The task was to identify which of 11 crystals of four elements has a density of 4.55 g/cm³ within 0.20 g/cm³. The density was computed successively for individual candidates with rSCAN in VASP. For all candidates, the mean atomic mass is known in advance, as listed below.

```
candidate   structure  mean atomic mass (u)
Si2GeSnO8          P1                 31.29
Hg5TeSeS3        Imm2                130.57
AlCuIrRu         P4mm                 95.95
HfTiPb2O6        Pmm2                 73.68
NaLaHf2O6       Fm-3m                 61.49
NbCr2MoN4        P3m1                 43.61
Mg2Cd2SeS3       Amm2                 56.07
Si5Ge3PbC3       P3m1                 50.13
K2NbVO6         Fm-3m                 31.80
GeBiSbS4        I-4m2                 75.94
Mg2ScSe3F       P-6m2                 49.93
```

Earlier results for crystals of four elements show that those with a higher mean atomic mass mostly have a higher density. This trend was used to guide the choice among the candidates.

1. The calculation for NbCr2MoN4, taken first, gives 7.85 g/cm³.
2. The value lies above the target. The next candidate, Si2GeSnO8, has a lower mean atomic mass of 31.29 u and gives 3.12 g/cm³.
3. Fitting a straight line to the last two points, the target corresponds to a mean atomic mass near 35.01 u. K2NbVO6, at 31.80 u, is the nearest candidate left and yields 4.43 g/cm³.

As this value matches the target within the tolerance, the search ends with this crystal, after three runs in total.